A target minimum direct gap among films with (001) faces

Among 12 films with (001) faces, the search looks for one with a minimum direct gap of 3.54 eV, within 0.20 eV. Each candidate is calculated separately with r2SCAN in VASP.

Earlier calculations give the mean nearest-neighbour distance of each candidate, listed below.

```
candidate     crystal structure    film  mean nearest-neighbour distance (Å)
Ta2ZnO6(001)           P4_2/mnm   9.2 Å                                 1.87
SiO2(001)              P4_12_12   8.9 Å                                 1.58
CaI2(001)                  Pnnm   9.1 Å                                 3.04
SiGeO4(001)                P2_1  14.1 Å                                 1.64
CsReO4(001)            I4_1/amd   7.3 Å                                 1.96
SnTe(001)             rock salt   9.4 Å                                 3.07
RuTe2(001)                 Pa-3  12.8 Å                                 2.60
LiScO2(001)            P4_12_12   8.2 Å                                 1.92
CaSe(001)             rock salt   5.9 Å                                 2.92
Li2SO4(001)              P2_1/c   7.9 Å                                 1.59
Sr2PdO3(001)               Immm  12.7 Å                                 2.19
PbTe(001)             rock salt  12.9 Å                                 3.06
```

The choice of candidate follows a trend from earlier results for films with (001) faces: where the mean nearest-neighbour distance is larger, the minimum direct gap is mostly smaller.

First calculated is Sr2PdO3(001). Its minimum direct gap comes out as 0.80 eV. To raise the result, the search moves to a smaller mean nearest-neighbour distance, choosing SiO2(001) (1.58 Å). Its result is 4.35 eV. A straight line through the last two results puts the target at a mean nearest-neighbour distance of about 1.72 Å. Of the remaining candidates, SiGeO4(001) comes nearest, at 1.64 Å, and gives 3.50 eV. This crystal meets the target of 3.54 eV, found after three runs.